### A target effective electron mass among crystals of space group P-4m2 that contain tin

Among 12 crystals of space group P-4m2 that contain tin, the aim is to find a crystal with an effective electron mass of 0.270 mₑ, within 0.010 mₑ. Each candidate is calculated in turn, using r2SCAN in VASP.

Each candidate's band gap has been calculated before, and the table below summarizes these results.

```
candidate      band gap (eV)
ZrSnS4                  1.26
KLiSnN2                 0.87
Hf4SiGeSn2O16           3.85
TiSnS4                  0.64
CdSnP2                  0.31
Si3SnO8                 4.30
HfSnC2                  0.95
PtSnS4                  1.59
Si14GeSn                0.50
Hf3SnO8                 3.28
Si3Sn                   0.37
HfSnO4                  2.57
```

Among crystals of space group P-4m2 that contain tin, earlier results show that those with a larger band gap mostly have a larger effective electron mass. This guides the choice of the next candidate.

The search starts with HfSnC2, and the calculation gives 0.309 mₑ. This is too high, so the next candidate should have a smaller band gap. The choice is TiSnS4, whose band gap is 0.64 eV, and it gives 0.530 mₑ. Contrary to the rule of thumb, TiSnS4 lands further from the target, so the band gap cannot be the only factor. The search goes on. Since the result lies above the target, a crystal with a smaller band gap is taken next: CdSnP2, at 0.31 eV, which gives 0.045 mₑ. A linear estimate based on the last two results points to a band gap of about 0.46 eV, so Si14GeSn, whose band gap of 0.50 eV is nearest among those left, is calculated next. It gives 0.269 mₑ. Since the result lies within the tolerance around the target of 0.270 mₑ, this crystal is the one sought, and the search is complete.